At which strain along [100] under uniaxial stress does the mean nearest-neighbour distance of Mg2SiGeN4 (Pc) come to 1.856 Å, within 0.001 Å? I answered this with calculations using PET-OMAD-S in UPET. Only 0, +1.2, +2.4 and +3.6 % can be used as settings.

At 0 %, the first calculation yields 1.844 Å. At this point the result was too low. It is known that stretching a crystal usually moves its atoms apart, so the next run used +2.4 % and gave 1.852 Å. Drawing a straight line through the two most recent results puts the target at roughly +3.6 %. The nearest setting I can use is +3.6 %. It gives 1.856 Å. The run at +3.6 % gives 1.856 Å, which meets the target of 1.856 Å.